### Tuning the volume per atom of Al2In2SeS3 (Pm) by biaxial strain in the (010) plane

Which biaxial strain in the (010) plane gives Al2In2SeS3 (Pm) a volume per atom of 22.1 Å³, within 0.1 Å³? Runs with PBEsol in GPAW are used to find it. Runs are available only at -1.5, -0.75, 0, +0.75 and +1.5 %.

The search starts at +1.5 %. The result is 22.6 Å³.
So far the result is too high. Because stretching a crystal usually gives it more volume, the search moved to +0.75 %. That run gave 22.4 Å³.
The last step went the right way but not far enough. The next run is at −0.75 %. It gives 21.9 Å³.
A straight line through the last two results meets the target near −0.15 %. The run at 0 % gives 22.1 Å³.
The target of 22.1 Å³ is reached within the tolerance. The search ends here after four runs.